In search of the right pressure: the lattice parameter a of MoPbO3 (cubic perovskite)

For MoPbO3 (cubic perovskite), I searched for the pressure that sets its lattice parameter a to 3.953 Å, within 0.002 Å, using r2SCAN+rVV10 in VASP. I could only run the calculations at 0, 2, 4 and 6 GPa, so the answer has to come from those settings.

My first run, at 0 GPa, gives 3.988 Å.

So far the value was too high. It is well established that pressure usually shortens the lattice parameters, so the next setting to try was 2 GPa, and it gave 3.976 Å.

The linear estimate from the last two runs is about 5.8 GPa. The nearest setting I can use is 6 GPa, which gives 3.953 Å.

That is close enough to the target of 3.953 Å, so the search ends after three runs.